Mean nearest-neighbour distance of GaAs (zinc blende) as a function of pressure

The aim is the pressure giving GaAs (zinc blende) a mean nearest-neighbour distance of 2.473 Å, within 0.003 Å, found by PBE calculations in GPAW 26.7.0. Results are available solely for 0, 2, 4 and 6 GPa.

Initially, at 0 GPa, the value is 2.498 Å. With the current value too high, the search moves to 2 GPa, because pressure usually brings the atoms closer together. This setting gives 2.473 Å. The target of 2.473 Å is thus met within the tolerance.